This brief records a search for the strain along [0001] under uniaxial stress that brings the volume per atom of LiAgCl2 (R-3m) to 18.68 Å³, to within 0.01 Å³, using r2SCAN+rVV10 as implemented in VASP 6.6.1. Only the settings -3, -2, -1 and 0 % are accessible to the calculations.

The search begins at 0 %, which gives 18.73 Å³.

At this stage the result is too high. It is known that stretching a crystal usually gives it more volume. The search therefore moves to −1 %, where the value is 18.70 Å³.

A linear estimate from the last two results places the target near −1.7 %. At −2 %, the closest setting available, the value is 18.67 Å³.

This lies within the tolerance, and the search ends here.